Among 11 crystals that contain boron, I search for an elastic constant C13 of 25 GPa within 5 GPa, using PET-OMAD-S in UPET 0.3.1 for one candidate after another.

Earlier calculations provide the formation energy for each candidate, as follows.

| candidate | structure | formation energy (eV/atom) |
|---|---|---|
| AlB2SbP2 | P3m1 | -0.007 |
| InSiB | P6_3/mmc | 0.325 |
| AlBP2 | P-4m2 | -0.259 |
| In3B4Sb4As3 | R3m | 0.314 |
| ReB2 | P6_3/mmc | -0.462 |
| YIn2BN4 | I4/mmm | -0.098 |
| B3SbAs2N2 | P3m1 | 0.209 |
| MoB | I4_1/amd | -0.557 |
| HfAl3B8 | P6/mmm | -0.251 |
| GaB2SbP2 | P3m1 | 0.022 |
| InB2SbP2 | P3m1 | 0.211 |

My choice was guided by earlier results for crystals that contain boron. In these, a higher formation energy mostly comes with a lower elastic constant C13.

The first candidate is GaB2SbP2, with an elastic constant C13 of 53 GPa.

Too high, so next comes B3SbAs2N2 with a higher formation energy of 0.209 eV/atom, giving 25 GPa.

This is the crystal I was looking for.